## Which biaxial strain in the (001) plane gives WSeS (Pm) the wanted mean nearest-neighbour distance

Using PBE+D3(BJ) in the unnamed plane-wave code, I searched for the biaxial strain in the (001) plane at which WSeS (Pm) has a mean nearest-neighbour distance of 2.4456 Å, to within 0.0010 Å. The available runs cover -3.6, -2.4, -1.2 and 0 % and nothing in between.

Starting at 0 %, I obtain 2.4490 Å. With the value too high, I used what is known from physics: stretching a crystal usually moves its atoms apart. That pointed me to −1.2 %, and the run gave 2.4421 Å. Neither −1.2 % nor 0 % gives a result within the tolerance, although these neighbouring settings bracket the target of 2.4456 Å. 0 % is the closer of the two, with 2.4490 Å. If the value changes linearly between them, the target lies at about −0.6 %.